The aim is to find, among 14 crystals that contain silicon, one with a band gap of 3.63 eV within 0.30 eV. Candidates are calculated one at a time with HSE06@PBE in GPAW 26.7.0. The structures used were those relaxed previously with PBEsol, a separate method. The following table lists the mean atomic mass of each candidate, which is already known.

| candidate | mean atomic mass (u) |
|---|---|
| HfSiC2 (R3m) | 57.65 |
| Si9Ge2Sn (Cm) | 43.06 |
| SiGe2SnO8 (P1) | 35.00 |
| SiO2 (Fddd) | 20.03 |
| Si3GePb2C6 (P31m) | 53.61 |
| NaAlSi2O6 (C2/c) | 20.21 |
| SnSiO4 (P6_3mc) | 35.13 |
| ZnSiS3 (Cc) | 37.93 |
| YInSi2O7 (C2) | 33.81 |
| Si3Ge (Imm2) | 39.22 |
| ZnCdSi2O6 (R3) | 33.00 |
| Si5Ge3 (P-4m2) | 44.79 |
| SiGe (zinc blende) | 50.36 |
| Si2GeSnO8 (P-1) | 31.29 |

Within crystals that contain silicon, earlier data show that crystals with a higher mean atomic mass mostly have a smaller band gap. This is used to direct the search.

Starting with YInSi2O7, the result is 5.48 eV. The value lies above the target. The next candidate has a higher mean atomic mass: Si9Ge2Sn, at 43.06 u, which gives 0.99 eV. By a linear estimate from the last two results, the target corresponds to a mean atomic mass of about 37.62 u. The nearest remaining candidate is ZnSiS3, at 37.93 u. It gives 3.55 eV. With the target at 3.63 eV, this result is close enough, and the search concludes with this crystal.